## Locating the biaxial strain in the (100) plane at which La4Y2O9 (C2/m) attains a given minimum direct gap

The aim was to find the biaxial strain in the (100) plane for which La4Y2O9 (C2/m) has a minimum direct gap of 4.34 eV, to a tolerance of 0.01 eV. Calculations were carried out with r2SCAN in VASP 6.6.1. Runs are available at -2.25, -1.5, -0.75 and 0 % and at no other settings.

At 0 %, the initial run gave a value of 4.37 eV.

An extreme setting was used for the first run, and its value exceeded the target. The remaining candidates therefore all lay to one side of it. Moving to -0.75 % gave 4.34 eV.

With this value inside the tolerance, the search was concluded.